The goal is a minimum direct gap of 4.8 eV, within 0.1 eV, and the candidates are 9 crystals of space group C2. Calculations with PBE0 in VASP are done for one candidate at a time. Before these calculations, the structures were relaxed with PBEsol.

The table below lists the mean atomic mass of each candidate, which is already known.

```
candidate  mean atomic mass (u)
SiO2                       20.0
ScInSi2O7                  29.8
TiSi2O6                    22.2
ScGaSi2O7                  25.7
ScAlSi2O7                  21.8
YScSi2O7                   27.5
Al2B3N5                    15.6
BaTi2O5                    39.1
In2B3N5                    33.2
```

In earlier results for crystals of space group C2, the mean atomic mass and the minimum direct gap mostly move in opposite directions, so that a higher mean atomic mass tends to mean a smaller minimum direct gap. The candidates are picked with this in mind.

We start with ScGaSi2O7, which gives 6.9 eV. This is too high, so the next candidate has a higher mean atomic mass: BaTi2O5, whose mean atomic mass is 39.1 u. It gives 4.8 eV. This crystal meets the requirement, and the search ends here.